Using PBEsol in VASP 6.6.1, we will search for the strain along [001] under uniaxial stress at which the volume per atom of TiNiSi (half-Heusler) comes to 14.048 Å³, allowing a deviation of 0.010 Å³. Before you choose, check which settings are available. The calculations exist only for -1.2, 0, +1.2 and +2.4 %.

Starting at -1.2 %, the result is 13.906 Å³. So far the value is too low. Since stretching a crystal usually gives it more volume, the next setting should lie on the side this points to, so we try +1.2 %. It gives 14.054 Å³. We are now within the tolerance, which ends the search after two runs. To hit 14.048 Å³ exactly, interpolation between the runs points to a setting of about +1.10 %.